Calculations with PET-MAD-S 1.6, performed in UPET 0.3.1, are used to determine the strain along [100] under uniaxial stress at which HfTi3O8 (Immm) attains a mean nearest-neighbour distance of 1.9706 Å, within 0.0007 Å. Runs are restricted to the settings -0.8, 0, +0.8 and +1.6 %.

At 0 %, the first run yields 1.9613 Å.
At this stage the result was too low. It is known that stretching a crystal usually moves its atoms apart. Accordingly, the search moved to +0.8 %, where the calculated value was 1.9665 Å.
A linear estimate from the last two runs places the target near +1.43 %. The closest available setting is +1.6 %, which gives 1.9707 Å.
As this is within the tolerance of the target value, no further runs were made. The search required three runs.